# Finding the biaxial strain in the (100) plane that gives MgGeP2 (I-42d) the wanted density

This part looks for the biaxial strain in the (100) plane that gives MgGeP2 (I-42d) a density of 3.06 g/cm³, within 0.01 g/cm³. All runs use HISS+SOC in the unnamed code. We can only run the calculation at -2, -1, 0, +1 and +2 %.

The first run, at +2 %, gives 2.98 g/cm³. So far the result is too low. We know that stretching a crystal usually lowers its density, and that points the search toward +1 %. The run with +1 % gave 3.00 g/cm³.

From a straight line through the two latest points, the target should lie near -2.0 %. At -2 %, the nearest available setting, we get 3.10 g/cm³. A straight line through the last two runs reaches the target at about -0.8 %. The nearest available setting is -1 %, which gives 3.07 g/cm³. We have our answer: -1 %, with a result of 3.07 g/cm³. That took four runs.

All of the runs mentioned above are gathered in the following table, in the order they were made.

\begin{tabular}{lr}
\hline
strain (\%) & density (g/cm³) \\
\hline
2 & 2.98 \\
1 & 3.00 \\
-2 & 3.10 \\
-1 & 3.07 \\
\hline
\end{tabular}